Which of 12 bismuth-doped crystals has a substitution energy of 2.1 eV, within 0.1 eV? The substitution energy is calculated with PBE in GPAW, one candidate at a time.

The change in volume per atom of the candidates, from earlier calculations, is as follows.

| candidate | crystal structure | defect | change in volume (%) |
|---|---|---|---|
| Si4Ge | Cm | Bi-doped, cell of 30 atoms | 1.9 |
| GaAs | zinc blende | Bi-doped, cell of 32 atoms | 2.3 |
| SnGeSiC | R3m | Bi-doped, cell of 32 atoms | 3.7 |
| ZnCu5Te2S4 | P3m1 | Bi-doped, cell of 36 atoms | -0.4 |
| Ge2SnTe3 | Cm | Bi-doped, cell of 24 atoms | -0.3 |
| MoGe2 | I4/mmm | Bi-doped, cell of 27 atoms | 3.0 |
| Co4SiGe3 | R3 | Bi-doped, cell of 32 atoms | 4.1 |
| PbF2 | Pnma | Bi-doped, cell of 24 atoms | 0.3 |
| SiGe4C5 | Cm | Bi-doped, cell of 30 atoms | 3.1 |
| SiC | P3m1 | Bi-doped, cell of 40 atoms | 3.3 |
| Si5Ge | P-3m1 | Bi-doped, cell of 36 atoms | 1.6 |
| TaSiC2 | P3m1 | Bi-doped, cell of 36 atoms | 3.2 |

Among bismuth-doped crystals, a larger change in volume per atom mostly goes with a higher substitution energy, according to earlier results. We use this to choose the next candidate. For the first candidate, Bi-doped Si4Ge, the calculation gives 1.5 eV. This is too low, so the next candidate should have a larger change in volume per atom: Bi-doped GaAs, with 2.3 %. It gives 1.0 eV. With Bi-doped GaAs, the value moved away from the target instead of towards it. This shows that the change in volume per atom does not settle the matter alone, and the search continues. To bring the value up, we pick a crystal whose change in volume per atom is larger: Bi-doped SiC, at 3.3 %. The result is 6.2 eV. A linear estimate based on the last two results points to a change in volume per atom of about 2.5 %. We take Bi-doped MoGe2, whose change in volume per atom of 3.0 % is closest among those left, and get 2.1 eV. Its value matches the target of 2.1 eV within the tolerance, and the search stops after four runs.